This search looks for the biaxial strain in the (010) plane that gives Al4SbAs3 (Cm) a density of 3.783 g/cm³, to within 0.004 g/cm³. Each run is a PBE calculation in VASP. Runs can be made at -0.5, 0, +0.5 and +1 % only.

The search starts at 0 %. This gives 3.756 g/cm³.

So far the value was too low. The search moved to -0.5 % because stretching a crystal usually lowers its density. This run gave 3.782 g/cm³. With 3.782 g/cm³ at -0.5 %, the target is met. The search used two runs.